The task is to find which of 9 crystals that contain lead has a Grüneisen parameter of 1.67, within 0.03. The Grüneisen parameter is calculated for one candidate at a time, with PET-OMAD-S in UPET 0.3.1. We begin from the Debye temperatures obtained in earlier calculations, shown for each candidate in the table that follows.

```
candidate  structure  elastic Debye temperature (K)
Na2CdPb        F-43m                            150
CaPbS2        P4/mmm                            277
SrMo2PbO8        I-4                            300
CdPb2S3        P-3m1                            208
CaPbTe2       P4/mmm                            191
CaPbSe2       P4/mmm                            226
Mg8Ge3Pb       Pm-3m                            339
SrPbF4        P4/mmm                            263
Pb3Te2S        P-3m1                            163
```

For crystals that contain lead, earlier results indicate that the Debye temperature and the Grüneisen parameter mostly move in opposite directions, with a higher Debye temperature going with a smaller Grüneisen parameter. We let this guide the search.

1. For the first candidate, Na2CdPb, the calculation gives 1.86.
2. The value is too high. A higher Debye temperature should help, so we take CaPbTe2, whose Debye temperature is 191 K, and obtain 1.65.

That is the answer: CaPbTe2, with a value of 1.65, meets the target of 1.67, found after two runs.